Runs with PET-OMat-S in UPET are made on 10 crystals of space group P6_3/mmc that contain oxygen, one candidate at a time, to find one with a mean nearest-neighbour distance of 2.08 Å to within 0.01 Å. Each candidate's mean atomic mass is already on hand and is given in the table below.

| candidate | mean atomic mass (u) |
|---|---|
| BaZrO3 | 55.3 |
| GaInO3 | 46.5 |
| YAlO3 | 32.8 |
| Ga2Cu4O7 | 38.9 |
| Zn4GaInO7 | 42.9 |
| ZnO | 40.7 |
| YAuO2 | 79.5 |
| BaCoO3 | 48.9 |
| Ba2Mn2Sb2O | 92.0 |
| MnInO3 | 43.6 |

Previous results suggest that, for crystals of space group P6_3/mmc that contain oxygen, the mean nearest-neighbour distance is mostly larger where the mean atomic mass is higher. Candidates are picked with this in mind. First up is Ga2Cu4O7, which gives 1.96 Å. That is too low, so a crystal with a higher mean atomic mass is next: BaCoO3, whose mean atomic mass is 48.9 u. It gives 2.08 Å. This crystal is the one sought, and the search ends.